Finding the pressure that gives AuBiH4 (Cmmm) the wanted lattice parameter a

Which pressure gives AuBiH4 (Cmmm) a lattice parameter a of 6.261 Å, within 0.020 Å? Calculations with PBE+D3(BJ) in VASP 6.6.1 settle this. Only 0, 3, 4.5 and 6 GPa are available as settings for the runs.

We begin with 0 GPa, which gives 6.530 Å. With the value too high, we turn to 4.5 GPa, because pressure usually shortens the lattice parameters. This run gives 6.249 Å. This lies within the tolerance, so the search stops here after two runs. Between the runs, an interpolation puts exactly 6.261 Å at about 4.31 GPa.